# Ga2O3 (R-3c): the strain along [0001] under uniaxial stress required for a given band gap

For Ga2O3 (R-3c), the strain along [0001] under uniaxial stress was sought at which the band gap equals 2.69 eV, within 0.01 eV. The answer was obtained from PBEsol calculations in VASP. The settings at which runs are possible are limited to -2, -1, 0, +1 and +2 %.

A value of 2.67 eV was obtained from the first run, at 0 %. Too low a value was obtained, and one run does not show which way to go. A second run at −2 % gave 2.72 eV. By a linear estimate through the last two runs, about −0.8 % would be needed. At −1 %, the nearest setting available, 2.70 eV was obtained. This agrees with the target of 2.69 eV within the tolerance. In total, three runs were made.